**Finding the pressure at which InCuCl4 (P2/m) reaches a target band gap**

We sought the pressure at which the band gap of InCuCl4 (P2/m) reaches 0.589 eV, within 0.020 eV, using PBE+D3(BJ) calculations in the unnamed plane-wave code. Only the settings 0, 2, 4 and 8 GPa are accessible in the present set of runs.

At 0 GPa, the initial calculation yields 0.489 eV. 2 GPa was tried next, because the first run, made at the end of the range of settings, gave a value that was too low and left candidates on one side only. It gave 0.578 eV. The result agrees with the target of 0.589 eV within the tolerance, so the search stopped here.